This section describes a search among 10 crystals that contain magnesium for a band gap of 1.235 eV, with a tolerance of 0.100 eV. Calculations are performed with PBE+D3 in Quantum ESPRESSO 7.5, one candidate at a time. Prior to these calculations, all structures were relaxed with PBE. The following table gives the known mean atomic mass of every candidate.

| candidate | mean atomic mass (u) |
|---|---|
| MgO (rock salt) | 20.15 |
| MgZnO2 (P4/mmm) | 30.42 |
| Mg3ZnO4 (P4/mmm) | 25.29 |
| Mg3ZnO4 (R-3m) | 25.29 |
| MgZn3O4 (Pmc2_1) | 35.56 |
| MgZn2N2 (P-3m1) | 36.62 |
| MgSiP2 (Pna2_1) | 28.58 |
| Mg4Te3Se (Cm) | 69.87 |
| MgCdTe2 (P-4m2) | 97.98 |
| MgF2 (rutile) | 20.77 |

The choice of candidates is guided by earlier results for crystals that contain magnesium, in which a higher mean atomic mass mostly goes with a smaller band gap. A first calculation is made for MgZn2N2, yielding 0.179 eV. A lower mean atomic mass is sought in the next candidate because the last result lies below the target. This leads to MgF2, with 20.77 u, which gives 6.874 eV. Drawing a straight line through the last two points, the target should sit near a mean atomic mass of 34.12 u. MgZn3O4 is nearest among those left, with 35.56 u, and comes out at 1.227 eV. The search ends here, since this crystal reaches the target of 1.235 eV within the tolerance after three runs.